# Which shear strain between [001] and [100] gives MnFe2 (Fmmm) the wanted mean nearest-neighbour distance

This search looks for the shear strain between [001] and [100] at which the mean nearest-neighbour distance of MnFe2 (Fmmm) comes to 2.4820 Å, within 0.0030 Å, using MEAM in LAMMPS. The search is limited to the settings 0, +1.5, +3 and +4.5 %.

We start at +1.5 % and obtain 2.4651 Å. The value lies below the target. A single run gives no direction, so we try +3 % next and obtain 2.4481 Å. A linear estimate from the last two runs puts the target near 0.0 %. We run at 0 %, the closest available setting, and obtain 2.4800 Å. With the result inside the tolerance around the target of 2.4820 Å, the search finishes after three runs.